**Choice of biaxial strain in the (100) plane for a target mean nearest-neighbour distance of AgInTe2 (I-42d)**

The mean nearest-neighbour distance of AgInTe2 (I-42d) should reach 2.8135 Å, within 0.0005 Å. The biaxial strain in the (100) plane needed for this is found by HSE06 calculations in VASP. Calculations are available only at -0.5, 0, +0.5 and +1 %.

A first run at 0 % gives 2.8103 Å.

The current value is too low, and stretching a crystal usually moves its atoms apart. The search therefore moves to +0.5 %, which yields 2.8137 Å. With the target of 2.8135 Å met within tolerance, no further run is needed. The search took two runs.